Picking out one of the crystals that contain gallium by its effective electron mass

Goal: find, among 11 crystals that contain gallium, a crystal with an effective electron mass of 0.047 mₑ, within 0.010 mₑ. We run LDA in GPAW 26.7.0 on one candidate at a time. The structures themselves were relaxed beforehand with r2SCAN. From earlier calculations we already know the minimum direct gap for every candidate. The table lists them.

| candidate | minimum direct gap (eV) |
|---|---|
| YGaIn2N4 (Pm) | 0.729 |
| ScGa2InO6 (P-3m1) | 2.311 |
| Al2GaInN4 (Pm) | 1.731 |
| GaIn3P4 (Amm2) | 0.384 |
| AlGa2InO6 (R3) | 2.848 |
| AlGa4As5 (Cm) | 0.577 |
| AlGa5N6 (R3) | 2.411 |
| GaAl3N4 (Cm) | 3.629 |
| Ga2HgSe4 (I-4) | 0.855 |
| YGaO3 (C2/m) | 3.344 |
| Ga3AsP2 (Imm2) | 1.181 |

Looking at earlier results for crystals that contain gallium, we see that a larger minimum direct gap usually comes with a larger effective electron mass. That tells us where to look.

The first candidate is ScGa2InO6, which gives 0.298 mₑ. Since the result is above the target, we pick GaIn3P4 with its smaller minimum direct gap of 0.384 eV. That gives 0.044 mₑ. That matches the target of 0.047 mₑ within the tolerance, so this crystal is the one we wanted.